We search 10 crystals of space group P3m1 that contain carbon for a minimum direct gap of 2.8 eV, within 0.1 eV. Candidates are calculated one by one with PBEsol in FLEUR MaX-R8.1. Before these calculations, each structure was relaxed with PBE. The table gives the known mean atomic mass of each candidate.

```
candidate  mean atomic mass (u)
Si3SnC4                    31.4
Si3PbC4                    42.4
ZrCdSeC                    73.7
TiSi3C4                    22.5
Si4SnC5                    29.1
Zr3Si5C8                   31.9
ZrSiC2                     35.8
SiC                        20.0
MgZrSeC                    51.6
SiPbC2                     64.8
```

Among crystals of space group P3m1 that contain carbon, those with a higher mean atomic mass mostly have a smaller minimum direct gap, according to earlier results. The search follows this. Starting with ZrCdSeC, we obtain 1.1 eV. The value is too low. Next comes ZrSiC2, whose mean atomic mass is lower, at 35.8 u. It gives 0.7 eV. The result for ZrSiC2 went the wrong way. The mean atomic mass does not fully control the result. The search continues. Since the value is too low, the next candidate has a lower mean atomic mass. That is SiC, with 20.0 u. Its result is 2.8 eV. SiC meets the target with 2.8 eV, after three runs.